To find which of 10 crystals of space group Fm-3m reaches a maximum zone-centre phonon frequency without LO shift of 272.2 cm⁻¹ within 30.0 cm⁻¹, candidates are calculated in turn with PET-OMat-S in UPET 0.3.1. Earlier calculations provide the volume per atom for every candidate. These values are collected in the following table.

```
candidate  volume per atom (Å³)
Ba2HgTeO6                15.774
V3W                      14.093
Sc6Al2CN                 17.801
Y2AlBiO6                 13.531
HfZn3                    16.310
Pd7Sb                    15.894
Ba2LaNbO6                16.919
InAu6Sn                  19.363
FeNi6Pt                  11.616
MgZnAg2H6                10.285
```

Previous work on crystals of space group Fm-3m indicates that a larger volume per atom usually accompanies a lower maximum zone-centre phonon frequency without LO shift. This relation helps decide which candidate to try next. Starting with Pd7Sb, we obtain 210.8 cm⁻¹. Since the last result is too low, V3W is chosen next for its smaller volume per atom of 14.093 Å³. The calculation gives 276.7 cm⁻¹. Its result matches the target of 272.2 cm⁻¹ within the tolerance, so the search stops after two runs with this crystal.